Calculations with PBEsol in GPAW 26.7.0 tell us at which pressure the minimum direct gap of SiC (wurtzite) equals 3.91 eV within 0.01 eV. Only the settings 0, 5, 10, 15 and 20 GPa are available for a run, and the search stays within them.

At 0 GPa, the first calculation yields 3.84 eV. The search starts at the end of the available range, but the value there is too low. As a result, every remaining candidate lies on one side, and 5 GPa comes next. It yields 3.88 eV. A linear estimate gives about 8.8 GPa. Since 10 GPa is the nearest available setting, we run it and get 3.92 eV. That is close enough to the target of 3.91 eV, and the search ends here.

The next table sums up the runs in the order in which the text describes them.

| pressure (GPa) | minimum direct gap (eV) |
|---|---|
| 0 | 3.84 |
| 5 | 3.88 |
| 10 | 3.92 |